At which biaxial strain in the (0001) plane does the density of Ta5N6 (P6_3/mcm) reach 13.32 g/cm³, within 0.03 g/cm³? Calculations with PET-MAD-S 1.6 in UPET 0.3.1 answer this. Each candidate setting must come from this list: -2, -1, 0, +1 and +2 %.

The first run, at 0 %, gives 13.47 g/cm³.

So far the result is too high, and physics points the way: stretching a crystal usually lowers its density. The search therefore tries +1 % and obtains 13.31 g/cm³.

That meets the target of 13.32 g/cm³ within the tolerance, so no further runs are needed.

An interpolation between the runs places exactly 13.32 g/cm³ near +0.94 %.